Calculations with PBE in the unnamed code were used to find, among 9 crystals that contain germanium, one whose elastic constant C11 is 235.65 GPa, within 7.00 GPa. One candidate was calculated at a time. From earlier calculations, the following values of volume per atom are available for the candidates:

```
candidate     structure  volume per atom (Å³)
SiGe5N8             I-4                 11.30
Ge2Sn3C            P3m1                 25.28
Pd2SiGe          P4/mmm                 15.14
Si14GeC           P-42m                 19.08
CaSiGe              R3m                 23.44
Ti2CdGeO6            R3                 12.55
SiGe        zinc blende                 21.95
SiGe3Sn2N8         R-3m                 11.03
Ge3P4            P6_3/m                 24.19
```

Among crystals that contain germanium, earlier results indicate that the elastic constant C11 is mostly lower where the volume per atom is larger. This served as a guide in the search.

The first candidate taken was Ge2Sn3C, and its elastic constant C11 came out as 95.57 GPa. To bring the result up, Si14GeC was taken next, as its volume per atom of 19.08 Å³ is smaller. It gave 163.36 GPa. By a linear estimate through the last two results, the target lies at a volume per atom of about 12.47 Å³. Among the remaining candidates, Ti2CdGeO6 is closest, at 12.55 Å³, and gave 214.40 GPa. Too low a result was obtained, and the next candidate, SiGe5N8, was picked for its smaller volume per atom of 11.30 Å³. Its result is 273.56 GPa. The search has been stopped without a match. From the results so far and the rule that guided the search, the wanted crystal should have a volume per atom between 11.30 Å³ and 12.55 Å³, but none of the untried candidates falls in that range. The closest result was that of Ti2CdGeO6, with 214.40 GPa.